We ask at which strain along [001] under uniaxial stress the density of LaAlO3 (cubic perovskite) reaches 6.73 g/cm³, within 0.01 g/cm³. PBEsol+D4 calculations in the unnamed plane-wave code answer this. Calculations are available only at -3, -2, -1 and 0 %.

The first run, at 0 %, gives 6.70 g/cm³.
The value so far is too low. Since stretching a crystal usually lowers its density, the next run uses −1 %. It gives 6.73 g/cm³.
This is within the tolerance of the target, so the search stops.